The aim is to determine the biaxial strain in the (001) plane for which WMoO6 (P2_1/m) attains a volume per atom of 12.803 Å³, within a tolerance of 0.009 Å³. The calculations are carried out in VASP with rev-vdW-DF2. Calculations are available only at the following settings: -1, 0, +1 and +2 %.

The initial setting is +2 %, and the corresponding result is 12.879 Å³. So far the result is too high. It is known that stretching a crystal usually gives it more volume. The search therefore moves to 0 %, which yields 12.745 Å³. The straight line defined by the last two runs meets the target at approximately +0.9 %. The next run is therefore made at +1 %, the nearest available setting, giving 12.806 Å³. This value meets the target of 12.803 Å³ within the tolerance, which concludes the search.